**Finding the share of N replaced by C at which Ta3NbN4O4 (Cm) has the desired lattice parameter a**

For Ta3NbN4O4 (Cm), the share of N replaced by C is sought at which the lattice parameter a equals 13.07 Å to within 0.01 Å. The calculations use r2SCAN in the unnamed code. Calculations are possible at 0, 8.33, 12.5 and 25 % and at no other settings.

Starting at 8.33 %, the result is 13.11 Å. Too high. With one run only, the direction is unclear, and a second run at 0 % is made. It yields 13.05 Å. No setting meets the tolerance. The target of 13.07 Å lies between the results for 0 % and 8.33 %, which are neighbouring settings, but neither result is close enough. The closer of the two is 0 %, with 13.05 Å. A straight line between the two results reaches the target at about 2.8 %.